The question here is which of 17 crystals that contain sodium has a formation energy of -2.601 eV/atom, within 0.100 eV/atom. The formation energy is calculated one candidate at a time with PBEsol in VASP.

Previous calculations have established the volume per atom of each candidate. These values are collected here.

| candidate | structure | volume per atom (Å³) |
|---|---|---|
| Cs2NaF3 | P-3m1 | 21.3 |
| Na2Zn2CS | P4mm | 16.4 |
| Na2Se | antifluorite | 25.9 |
| NaBO2 | I-42d | 8.5 |
| NaLaHfSnO6 | I-4 | 13.0 |
| NaCuH2O2 | Pm | 9.4 |
| Na4CuPdF8 | P-1 | 12.7 |
| NaLiLu2O4 | I-4m2 | 11.9 |
| NaLi5Sb2 | P3m1 | 20.9 |
| NaAuO2 | P-3m1 | 13.5 |
| Na2In | I4/mcm | 31.1 |
| NaSb | P4/mmm | 25.4 |
| NaBiTeSe | R3m | 29.2 |
| Na2Li3F5 | I4/mmm | 10.0 |
| Na2Zn | I4/mcm | 25.8 |
| RbNaO | P4/nmm | 22.4 |
| NaLiNb2O6 | R3m | 12.3 |

Among crystals that contain sodium, a larger volume per atom has mostly gone together with a higher formation energy in earlier results. The search uses this as a guide.

A first calculation, for RbNaO, yields -0.859 eV/atom.

The result lies above the target. We therefore move to a smaller volume per atom and calculate NaLiLu2O4 (11.9 Å³), which yields -3.048 eV/atom.

From a linear estimate through the last two results, the target lies near a volume per atom of 14.0 Å³. The closest remaining candidate is NaAuO2, at 13.5 Å³, which gives -0.430 eV/atom.

A straight line through the last two results places the target at a volume per atom of about 12.2 Å³. The closest remaining candidate is NaLiNb2O6 (12.3 Å³), which gives -2.589 eV/atom.

Since this is within the tolerance of the target, no further crystals need to be examined.